Goal: find the biaxial strain in the (0001) plane at which the volume per atom of CoCu2Ag2 (R3m) equals 14.27 Å³ to within 0.01 Å³. Method: EAM calculations in LAMMPS 22 Jul 2025. Only the following settings can be used in a run: 0, +0.5, +1 and +1.5 %.

The first setting tried is 0 %, which gives 14.19 Å³. The next run uses +1 % and gives 14.35 Å³. This choice follows from two facts: the value so far is too low, and stretching a crystal usually gives it more volume.

A linear estimate from the last two runs puts the target near +0.50 %. We use the closest available setting, +0.5 %. It gives 14.27 Å³. No further runs are needed, because this value is within the tolerance. In total, the search took three runs.